Exercise: at which pressure does the mean nearest-neighbour distance of Al7CoCu4 (Cmm2) reach 2.366 Å, within 0.004 Å? We answer this with MACE-MPA-0 calculations in MACE. Consider only 0, 4, 8 and 16 GPa, since runs at any other setting are not possible here.

The run at 0 GPa returns 2.454 Å. With the value too high, the next setting is chosen on the side indicated by the fact that pressure usually brings the atoms closer together. This is 8 GPa, and the result is 2.403 Å. The line through the two most recent results meets the target at roughly 13.8 GPa. Rounded to an available setting, this is 16 GPa, giving 2.365 Å. This lies within the tolerance, and the search ends.